## Search over biaxial strain in the (10-10) plane for a target band gap of AlH3 (R-3c)

At which biaxial strain in the (10-10) plane does the band gap of AlH3 (R-3c) reach 2.44 eV, within 0.02 eV? Calculations with LDA in GPAW are used to find it. Runs are possible at -1, 0, +1 and +2 % only.

The search begins at 0 %, which gives 2.34 eV. Too low. To find the direction, a second run follows at +1 %, giving 2.19 eV. From the last two runs, a linear estimate gives roughly -0.7 %. The closest setting that can be used is -1 %. It yields 2.44 eV. This is within the tolerance, and the search ends after three runs.